## Reaching a chosen minimum direct gap in Ta3VO10 (Pm) by adjusting the biaxial strain in the (001) plane

This work finds, by HSE03 calculations with the unnamed plane-wave code, the biaxial strain in the (001) plane for which the minimum direct gap of Ta3VO10 (Pm) equals 2.770 eV to within 0.008 eV. Crystal structures were relaxed beforehand with LDA. The accessible settings are limited to 0, +1.2, +2.4 and +3.6 %.

Starting from 0 %, the result is 2.929 eV.

Here the first setting, taken from one end of the range, gave too high a result. Consequently, the search moves to +1.2 %, which gives 2.875 eV.

Following a straight line through the latest pair of runs points to roughly +3.5 %. The calculation at +3.6 % returns 2.770 eV.

This lies within the tolerance of the target, so the search ends after three runs.